The aim is the share of Se replaced by S that brings the volume per atom of MgSe (NiAs type) to 17.656 Å³, within 0.100 Å³. Calculations with r2SCAN in the unnamed plane-wave code answer this. Runs exist for 0, 16.7, 66.7, 83.3 and 100 % and for no other setting.

The calculation at 0 % comes first and gives 20.548 Å³. The first run, at the limit of the available settings, gave too high a value. Only the settings on one side are left, and 16.7 % is tried next: 20.070 Å³. The result moved toward the target without reaching it, so we continue to 66.7 %, which gives 18.639 Å³. The step was in the right direction but too short. Going further, to 83.3 %, gives 18.163 Å³. The last step went the right way but not far enough, so the next run is at 100 %, further on. It gives 17.688 Å³. This lies within tolerance, so the search stops after five runs.